Finding the right volume per atom among crystals that contain bromine

Using the chgnet package with CHGNet 0.3.0+D3(BJ), we calculate the volume per atom of 12 crystals that contain bromine one at a time until one comes within 0.60 Å³ of 30.85 Å³.

Below we list the mean atomic mass, which is already available for all candidates.

| candidate | mean atomic mass (u) |
|---|---|
| CuBr (wurtzite) | 71.72 |
| Rb4TiPtBr12 (P-3m1) | 85.76 |
| NaBr (rock salt) | 51.45 |
| SrBrF (P4/nmm) | 62.17 |
| CaCdBr4 (C2/m) | 78.68 |
| Li5BrCl4 (Immm) | 25.64 |
| Cs2InSbBr6 (Fm-3m) | 98.18 |
| Cs2InAuBr6 (Fm-3m) | 105.70 |
| GeBr4 (P2_1/c) | 78.45 |
| RuC3Br2O3 (C2/m) | 38.32 |
| NiBr2 (R-3m) | 72.83 |
| BiTeBr (Pnma) | 138.83 |

Looking at earlier results for crystals that contain bromine, a higher mean atomic mass usually comes with a larger volume per atom. The search makes use of this.

We begin with CuBr, whose volume per atom comes out as 21.88 Å³. That is too low, so we turn to a crystal with a higher mean atomic mass: Cs2InAuBr6, whose mean atomic mass is 105.70 u. It gives 33.46 Å³. A straight line through the last two results puts the target at a mean atomic mass of about 98.04 u. Of the remaining candidates, Cs2InSbBr6 (98.18 u) comes closest, and it gives 39.13 Å³. This moves away from the target despite the rule of thumb, a reminder that the mean atomic mass is only a rough guide. We continue with Cs2InSbBr6 set aside. Since the result is above the target, the next candidate should have a lower mean atomic mass. We pick NiBr2 (72.83 u), which gives 21.94 Å³. From a linear estimate based on the last two results, the target lies at a mean atomic mass of about 85.97 u. Among those left, Rb4TiPtBr12 is nearest (85.76 u) and gives 30.57 Å³. That settles it: this is the crystal the search set out to find.